To find the pressure at which Ga2In3As3P2 (R3m) had a volume per atom of 24.411 Å³, within 0.050 Å³, a series of r2SCAN calculations was run in VASP. Runs could be performed only at 0, 1, 2 and 3 GPa.

The search began at 0 GPa, which gave 25.086 Å³. At this stage the result was too high. It is known that pressure lowers the volume per atom, so the search moved to 1 GPa. There the value was 24.722 Å³. A straight line through the last two runs reached the target at about 1.9 GPa. The nearest available setting was 2 GPa, which gave 24.386 Å³. This met the target within the tolerance, which concluded the search.